**Finding the biaxial strain in the (11-20) plane at which ZnCd3Se2S2 (R3m) reaches a target mean nearest-neighbour distance**

Calculations with Stillinger-Weber in LAMMPS are used to find the biaxial strain in the (11-20) plane at which the mean nearest-neighbour distance of ZnCd3Se2S2 (R3m) equals 2.510 Å to within 0.004 Å. Within this work, runs are possible at -3, -1.5, 0, +1.5 and +3 % and at no other settings.

A first run is made at 0 % and gives 2.485 Å. It is known that stretching a crystal usually moves its atoms apart. With the present value too low, the next run therefore uses +1.5 %, which yields 2.497 Å. The last two runs, joined by a straight line, place the target at about +3.1 %. At +3 %, the nearest setting to that, the result is 2.511 Å. With this value inside the tolerance, the search is complete after three runs.